### Screening crystals that contain indium by Young's modulus

Which of these 11 crystals that contain indium has a Young's modulus of 51.2 GPa, within 8.0 GPa? We find out by calculating one candidate after another with PET-OMAD-S in UPET 0.3.1.

Here is the formation energy of each candidate, known from earlier calculations:

```
candidate	formation energy (eV/atom)
YSc3GaInN6 (Cm)	-1.2995
Sc2InN3 (P-3m1)	-1.3196
Ga5In2As7 (R3m)	-0.2571
Al3In (Cu3Au type)	0.1324
ScAl2GaIn2N6 (Cm)	-0.8616
GaInSbN (Pmm2)	0.0738
Ga2In5P7 (R3m)	-0.2341
LuAl2InAs4 (P4/mmm)	-0.3575
AlInS3 (Cc)	-0.7902
Al3InAs3P (Pmm2)	-0.3866
Al3Ga3InN7 (Cm)	-0.8675
```

Earlier results on crystals that contain indium link the two properties. Where the formation energy is higher, the Young's modulus is mostly lower, and this guides which candidate to try. The first run, for ScAl2GaIn2N6, gives 188.8 GPa. Since that is too high, we pick a crystal with a higher formation energy, namely Ga5In2As7 at -0.2571 eV/atom. It gives 79.9 GPa. A linear estimate puts the required formation energy at about -0.0978 eV/atom. Among the remaining crystals Ga2In5P7, at -0.2341 eV/atom, is nearest. Its result is 85.7 GPa. The rule of thumb fails for Ga2In5P7: its result moves away from the target. The formation energy is not the whole story, and we keep going. Since that is too high, we pick a crystal with a higher formation energy, namely GaInSbN at 0.0738 eV/atom. It gives 48.2 GPa. This crystal meets the condition, and the search ends here.